# Determination of the biaxial strain in the (010) plane at which Al2GaInO6 (Cm) attains a specified mean nearest-neighbour distance

Calculations with r2SCAN in the unnamed plane-wave code are used to establish the biaxial strain in the (010) plane that gives Al2GaInO6 (Cm) a mean nearest-neighbour distance of 1.883 Å, to within 0.001 Å. No settings other than -0.8, 0, +0.8 and +1.6 % are available for runs.

The initial run is carried out at 0 % and gives 1.871 Å. The current value being too low, the next setting is taken on the side indicated by the fact that stretching a crystal usually moves its atoms apart. At +0.8 %, 1.879 Å is found. The change was in the right direction but too small. A run further on, at +1.6 %, gives 1.885 Å. The search ends without a suitable setting. The neighbouring settings +0.8 % and +1.6 % give results on either side of the target, 1.883 Å, and both lie outside the tolerance. The nearest result, 1.885 Å, belongs to +1.6 %. Linear interpolation places the target at about +1.33 %.